Among 10 crystals of space group R32, one with a density of 6.0 g/cm³, within 0.2 g/cm³, is wanted. Calculations with PET-MAD-S 1.6 in UPET 0.3.1 treat one candidate at a time.

The candidates and their known mean atomic masses appear in the table.

| candidate | mean atomic mass (u) |
|---|---|
| Zr3Te2S | 93.5 |
| Mg5Au | 53.1 |
| TiNb5N6 | 49.7 |
| Ba2SrPt3Sb3 | 145.9 |
| TaW2N3 | 98.4 |
| Li5Bi | 40.6 |
| SrSc2SnO6 | 39.2 |
| AlInO3 | 38.0 |
| GaInS3 | 56.1 |
| Li5As | 18.3 |

Among crystals of space group R32, a higher mean atomic mass has mostly gone with a higher density in earlier results. The search uses this to choose among the candidates.

For TiNb5N6, the first candidate, the calculation yields 7.9 g/cm³. The value lies above the target. A lower mean atomic mass is called for, and AlInO3, at 38.0 u, gives 6.0 g/cm³. This value is close enough to the target of 6.0 g/cm³. The search among the crystals ends here.